Calculations with PBEsol in VASP were used to find at which pressure the volume per atom of LiTaO3 (R-3c) came to 10.39 Å³, within 0.04 Å³. The available settings were limited to 0, 4, 8, 12 and 16 GPa, and no runs were made at other values.

The run at 8 GPa came first and gave 10.17 Å³.

The value so far was too low. Since pressure lowers the volume per atom, the next run used 0 GPa, which gave 10.63 Å³.

A linear estimate from the last two runs gave about 4.2 GPa, and the calculation was therefore made at 4 GPa, the nearest setting, yielding 10.38 Å³.

With this value inside the tolerance, the search was complete after three runs.